The in-plane stress of Ta3Au (Pm-3n) and the biaxial strain in the (110) plane that delivers it

At what biaxial strain in the (110) plane does the in-plane stress of Ta3Au (Pm-3n) reach −2.51 GPa, to within 0.60 GPa? Calculations with SevenNet-0 in SevenNet 0.13.0 answer the question. The choice is limited, as the calculations can be carried out only at -3, -1.5, +1.5 and +3 %.

At +1.5 %, the starting point, the result is 2.80 GPa. So far the value is too high. Since more stretching needs more tensile stress, the next setting to try is −3 %, which gives −5.66 GPa.

Drawing a straight line through the two most recent results puts the target near −1.3 %. We run at −1.5 %, the closest setting on offer, and get −2.75 GPa. Close enough to the target of −2.51 GPa, that result ends the search.

Here, for completeness, are all the calculations in the order they were done.

| strain (%) | in-plane stress (GPa) |
|---|---|
| 1.5 | 2.80 |
| −3 | −5.66 |
| −1.5 | −2.75 |